Question: what biaxial strain in its plane gives WS2 (single layer) a maximum zone-centre phonon frequency without LO shift of 432.8 cm⁻¹, within 1.0 cm⁻¹? Runs at several settings with GFN1-xTB in tblite 0.8.0 answer it. Possible runs are restricted to the settings 0, +1, +2 and +3 %.

At 0 % the result is 450.0 cm⁻¹. First run: extreme setting, value too high. Only the settings on one side remain, so +1 % comes next. Result: 443.4 cm⁻¹.

Drawing a straight line through the last two points puts the target near +2.6 %. We run at +3 %, the closest setting, and get 429.4 cm⁻¹. Between +1 % and +3 % the value passes the target, so the next setting is +2 %. The result is 436.5 cm⁻¹. Since +2 % and +3 % are adjacent settings and the target 432.8 cm⁻¹ lies between their results, the search cannot go further. Neither result is within the tolerance. The closer is +3 %, giving 429.4 cm⁻¹. A linear estimate between the two places the target at roughly +2.5 %.